To find an elastic constant C12 of 97 GPa, within 5 GPa, among 14 crystals that contain lanthanum, I ran SevenNet-0 calculations in SevenNet for one candidate after another.

From earlier calculations, the formation energy is already available for all candidates:

```
candidate           formation energy (eV/atom)
LaAuSi (I4_1md)                         -0.847
LaGdO3 (P3m1)                           -3.458
LaGa2BiO6 (P-3m1)                       -2.057
SrLaCu10 (P6/mmm)                       -0.125
BaLaAlO4 (I4mm)                         -3.081
LaSc2AlO6 (P-3m1)                       -3.112
LaSc2TiO6 (P-3m1)                       -3.208
La2SnPbO6 (R-3)                         -2.409
LaTiSeO2 (P4/mmm)                       -2.357
LaLuAl2O6 (P4/mmm)                      -3.252
LaLu3S4 (Pm-3m)                         -1.903
Li3LaSbP (P3m1)                         -0.924
LaCuO2 (P6_3/mmc)                       -2.372
LaY4P5 (R-3m)                           -1.624
```

For crystals that contain lanthanum, previous results indicate that the formation energy and the elastic constant C12 tend to move in opposite directions: where the formation energy is higher, the elastic constant C12 is mostly lower. This informs the order of candidates. Starting with LaSc2TiO6, the result is 136 GPa. Since the result is above the target, I chose a crystal with a higher formation energy, namely LaCuO2 (-2.372 eV/atom), which gave 67 GPa. A linear estimate from the last two points places the target near a formation energy of -2.735 eV/atom. The closest remaining candidate is La2SnPbO6, at -2.409 eV/atom, which yielded 95 GPa. The result agrees with 97 GPa, which identifies this crystal as the one sought.